This entry searches 9 films with (0001) faces that contain tin for a density of states near the Fermi level of 0.343 states/eV per atom. A deviation of 0.010 states/eV per atom is accepted. Each candidate is calculated in turn with r2SCAN in the unnamed plane-wave code. The table below lists one value per candidate. That value is the mean nearest-neighbour distance, taken from earlier calculations.

```json
[
  {"candidate": "Cu2Sn2Sb(0001)", "crystal structure": "–", "film": "13 Å, Sb at the surface", "mean nearest-neighbour distance (Å)": 2.6647},
  {"candidate": "Hf5In4Sn6(0001)", "crystal structure": "–", "film": "13 Å, In at the surface", "mean nearest-neighbour distance (Å)": 2.9597},
  {"candidate": "HfSn2(0001)", "crystal structure": "–", "film": "13 Å, Sn at the surface", "mean nearest-neighbour distance (Å)": 2.9560},
  {"candidate": "Hf5Sn6Sb4(0001)", "crystal structure": "–", "film": "13 Å, Sb at the surface", "mean nearest-neighbour distance (Å)": 2.9454},
  {"candidate": "Hf5Sn6Pb4(0001)", "crystal structure": "–", "film": "13 Å, Pb at the surface", "mean nearest-neighbour distance (Å)": 2.9453},
  {"candidate": "InAuSn(0001)", "crystal structure": "R-3m", "film": "15.3 Å", "mean nearest-neighbour distance (Å)": 2.8502},
  {"candidate": "Pt2Sn3(0001)", "crystal structure": "P6_3/mmc", "film": "13.0 Å", "mean nearest-neighbour distance (Å)": 2.7285},
  {"candidate": "Mg3Sn(0001)", "crystal structure": "P6_3/mmc", "film": "10.3 Å", "mean nearest-neighbour distance (Å)": 3.1007},
  {"candidate": "Cu3Sn(0001)", "crystal structure": "P6_3/mmc", "film": "8.4 Å", "mean nearest-neighbour distance (Å)": 2.6001}
]
```

The choice of candidate follows a rule for films with (0001) faces that contain tin. In earlier results, a larger mean nearest-neighbour distance mostly came with a higher density of states near the Fermi level.

First, HfSn2(0001) is calculated. It gives 0.499 states/eV per atom. The value is too high. The search moves to a smaller mean nearest-neighbour distance. For Pt2Sn3(0001), with 2.7285 Å, the result is 0.416 states/eV per atom. This is above the target. The next candidate should have a smaller mean nearest-neighbour distance. The choice is Cu3Sn(0001) (2.6001 Å), which gives 0.269 states/eV per atom. The last two results, joined by a straight line, suggest a mean nearest-neighbour distance of about 2.6647 Å. Among those left, Cu2Sn2Sb(0001) (2.6647 Å) is closest, and it gives 0.383 states/eV per atom. The search ends without a match. The results so far and the rule that guided the search place the wanted mean nearest-neighbour distance between 2.6001 Å and 2.6647 Å. No untried candidate has a mean nearest-neighbour distance in that range. The closest result was that of Cu2Sn2Sb(0001), at 0.383 states/eV per atom.